The task was to find the thickness of a film with (10-10) faces that brought the ionisation energy of LiBr (wurtzite) to 7.094 eV, within 0.003 eV. Calculations were done with PBEsol in ABINIT 10.8.3. Only the settings 3.6, 7.2, 10.7 and 14.3 Å were accessible to the calculations.

A first run at 14.3 Å gave 7.084 eV. With the first run at one end of the range and its value too low, the remaining settings all lay on one side. We ran 10.7 Å next and obtained 7.092 eV. It was within the tolerance, so the search stopped there.